### Adjusting the mean nearest-neighbour distance of NbMoSe3S (P3m1) by biaxial strain in the (0001) plane

This section follows a search for the biaxial strain in the (0001) plane at which the mean nearest-neighbour distance of NbMoSe3S (P3m1) equals 2.5340 Å within 0.0007 Å, using rev-vdW-DF2 in VASP 6.6.1. We cannot choose the setting freely, because runs are possible only at -0.5, 0, +0.5 and +1 %.

Our first run is at -0.5 %. It gives 2.5286 Å. As stretching a crystal usually moves its atoms apart, and the present value is too low, the search moves towards +0.5 %. With this setting we obtain 2.5357 Å. The target thus lies between the results at -0.5 % and +0.5 %, so the next run is at 0 %, between the two. It gives 2.5320 Å. Since 0 % and +0.5 % are adjacent settings and the target of 2.5340 Å lies between their results, the search cannot be refined any further. Neither result is within the tolerance. We report +0.5 % as the closer one, with 2.5357 Å. Drawing a straight line between the two results, the target would be reached at about +0.27 %.

The following table summarises the runs made, keeping the order in which they were done.

```
strain (%)  mean nearest-neighbour distance (Å)
-0.5                                     2.5286
0.5                                      2.5357
0                                        2.5320
```